The task was to find the biaxial strain in the (001) plane at which the volume per atom of Ga3InAsP3 (Cm) reached 22.1 Å³, within 0.1 Å³. This was determined with PET-OMat-S calculations in UPET. Only the settings -3, -2, -1 and 0 % were available for runs.

The search started at 0 %, which gave 22.9 Å³. It was known that stretching a crystal usually gives it more volume. As the current value was too high, the search moved to -2 %, which gave 22.3 Å³.

A straight-line estimate through the last two results gave roughly -2.7 %. Rounded to the nearest available setting, -3 %, this yielded 22.0 Å³. That value lay within the tolerance, and the search was closed.